I want to know at which isotropic strain the volume per atom of PbI2 (CdI2 type) reaches 39.2 Å³, within 0.4 Å³. I answer this with r2SCAN+rVV10 calculations in the unnamed plane-wave code. The available runs cover -2.31, -0.68, 0, +0.15, +1.11, +1.84 and +3.58 % and nothing in between.

Starting at +1.11 %, I obtain 43.8 Å³. With the value too high, I used what is known from physics: a stretched lattice has more volume per atom. That pointed me to −0.68 %, and the run gave 41.5 Å³. The linear estimate from the last two points is −2.47 %. I take −2.31 % as the nearest available setting. It gives 39.5 Å³. That is close enough, so no further runs were needed.

Below is the full set of runs mentioned above, from first to last.

| strain (%) | volume per atom (Å³) |
|---|---|
| 1.11 | 43.8 |
| −0.68 | 41.5 |
| −2.31 | 39.5 |